Crystals of space group Pm: screening for a target effective electron mass

Our aim is a crystal with an effective electron mass of 0.08 mₑ, within 0.01 mₑ, among 11 crystals of space group Pm. We calculate candidates one after the other with mBJ in VASP 6.6.1. A relaxation with PBE provides the crystal structures for these calculations.

For each candidate, the minimum direct gap is already known from earlier calculations:

```
candidate    minimum direct gap (eV)
AlGa2InSb4                     0.342
AlGa3In2N6                     1.524
Al2GaInN4                      2.575
Mg3Zn4CdTe8                    2.311
MgZn2CdO4                      2.474
Al2InBN4                       2.877
YAlGa2N4                       3.003
YGa2BN4                        3.087
Ga4SbAs2P                      0.546
Mg3Zn4CdSe8                    2.818
Cs3KAg2Bi2                     1.442
```

For crystals of space group Pm, earlier results show that the effective electron mass mostly rises with the minimum direct gap, with a larger minimum direct gap giving a larger effective electron mass. This steers the search.

1. The first candidate is Cs3KAg2Bi2, and its effective electron mass comes out at 0.26 mₑ.
2. The result is too high, so we move to a crystal with a smaller minimum direct gap: AlGa2InSb4, with 0.342 eV. It gives 0.04 mₑ.
3. The linear estimate through the last two points is a minimum direct gap of 0.542 eV. The nearest candidate still open is Ga4SbAs2P, with 0.546 eV. The result is 0.08 mₑ.

The result identifies this crystal as the one sought, which completes the search.